### Finding the biaxial strain in the plane normal to [001] that sets the band gap of BaTiO3 (cubic perovskite)

The question is at which biaxial strain in the plane normal to [001] the band gap of BaTiO3 (cubic perovskite) reaches 1.75 eV, within 0.01 eV. Calculations with LDA in the unnamed code answer it. Runs are available only at 0, +0.6, +1.2, +1.8, +2.4 and +3 %.

At 0 %, the first run gives 1.83 eV.

The starting setting was the most extreme one available. Its value exceeded the target. Settings on the far side do not exist, so the search moved the other way. With +1.2 %, the value is 1.75 eV. This is within the tolerance of the target, so the search stops.